## A search among crystals of space group P-43m for a target heat capacity at 300 K

Calculations with PET-OMAD-S in UPET are used to find, among 10 crystals of space group P-43m, a crystal with a heat capacity at 300 K of 24.14 J/(K·mol of atoms), within 0.10 J/(K·mol of atoms). The candidates are treated one at a time.

Earlier calculations provide the mean nearest-neighbour distance for every candidate. These values are collected below.

| candidate | mean nearest-neighbour distance (Å) |
|---|---|
| Hf4Ni4Ge3Sn | 2.523 |
| YSc3Pt4Sb4 | 2.737 |
| Ga4SbP3 | 2.409 |
| Al3Ga5Au4 | 2.608 |
| Ga4SbN3 | 2.102 |
| Be4Te3S | 2.266 |
| Zn3CdSe4 | 2.472 |
| Si7Sn | 2.393 |
| Mg4Ag4Bi3Sb | 2.838 |
| Ga4SbAs3 | 2.489 |

In selecting candidates, use is made of the observation, based on earlier results for crystals of space group P-43m, that a larger mean nearest-neighbour distance is mostly associated with a higher heat capacity at 300 K. For Zn3CdSe4, the first crystal considered, the heat capacity at 300 K comes out as 23.88 J/(K·mol of atoms). To raise the result, a candidate with a larger mean nearest-neighbour distance is selected, namely Hf4Ni4Ge3Sn (2.523 Å). It yields 23.68 J/(K·mol of atoms). The result for Hf4Ni4Ge3Sn moved away from the target, contrary to the rule of thumb, which shows that the mean nearest-neighbour distance is not the only factor. To raise the result, a candidate with a larger mean nearest-neighbour distance is selected, namely Al3Ga5Au4 (2.608 Å). It yields 24.20 J/(K·mol of atoms). This crystal is therefore the one that was sought, and the search ends after three runs.